At what strain along [100] under uniaxial stress does the volume per atom of Fe3Ni4Pt (Pmmm) reach 11.940 Å³, within 0.005 Å³? Calculations with PET-OMat-S in UPET 0.3.1 answer the question. The calculations could be run only at -1, -0.5, 0, +0.5 and +1 %.

The first run, at 0 %, gives 11.889 Å³. A known effect guides the next step: stretching a crystal usually gives it more volume. The value so far is too low. So the search moves to +1 %. That run gives 11.941 Å³. This result is close enough to the target of 11.940 Å³. The search is over after two runs.